We want to know the pressure at which ZrHfN (Cmmm) has a lattice parameter a of 7.399 Å, to within 0.009 Å. The runs below were done with MACE-MPA-0 in MACE. Keep in mind that runs exist for 0, 4, 8 and 16 GPa only.

Starting at 4 GPa, we obtain 7.524 Å. Given that the value is too high and that pressure usually shortens the lattice parameters, the appropriate next setting is 16 GPa. It yields 7.397 Å. Since this is within the tolerance, the search is complete. For an exact value of 7.399 Å, interpolation between the runs gives about 15.81 GPa.